In this exercise we look for the biaxial strain in the (100) plane at which GeO2 (I-4m2) has a volume per atom of 17.42 Å³, within 0.03 Å³. The calculations are done with PET-MAD-S 1.6 in UPET 0.3.1. The setting cannot be varied freely here, because results can be obtained at -1, 0, +1 and +2 % and at no other values.

The first run, at 0 %, gives 17.00 Å³. At this stage the value is too low. It is known that stretching a crystal usually gives it more volume, and so the setting +1 % should bring the value closer to the target. The run gives 17.22 Å³.

The straight line through the two latest runs meets the target at about +1.9 %. Taking the nearest available setting, +2 %, we find 17.42 Å³. The result lies within the tolerance, and the search for 17.42 Å³ is complete after three runs.